This page records a search for the pressure that gives Ti2Sn (P6_3/mmc) a volume per atom of 17.575 Å³, within 0.070 Å³. All runs were made with PBE in CP2K 2026.2. The runs are restricted to 0, 2.5, 5, 7.5 and 10 GPa.

The first run is made at 0 GPa, and 18.695 Å³ is obtained. It is known that pressure lowers the volume per atom. With the current value too high, the search was therefore moved to 5 GPa, which gave 17.942 Å³. From a straight line through the last two results, the target is expected near 7.4 GPa. The run is made at 7.5 GPa and gives 17.617 Å³. The result lies close enough to the target, and no further runs are needed. In total, three runs were made.